# Finding the pressure at which HfRh3 (Cu3Au type) has a given density

We want the density of HfRh3 (Cu3Au type) to be 14.128 g/cm³, within 0.030 g/cm³. The question is which pressure gives this. Calculations with r2SCAN in VASP 6.6.1 answer it. Only the following settings can be computed: 0, 4, 8 and 12 GPa.

The first run is at 0 GPa. It gives 13.507 g/cm³. The value so far is too low. We know that pressure raises the density. So the next setting is 8 GPa, on the side this points to. It gives 13.929 g/cm³. Draw a straight line through the last two results. It meets the target near 11.8 GPa. We run at 12 GPa, the closest setting. The result is 14.124 g/cm³. The run at 12 GPa gives 14.124 g/cm³, within the tolerance. The answer is 12 GPa, found after three runs.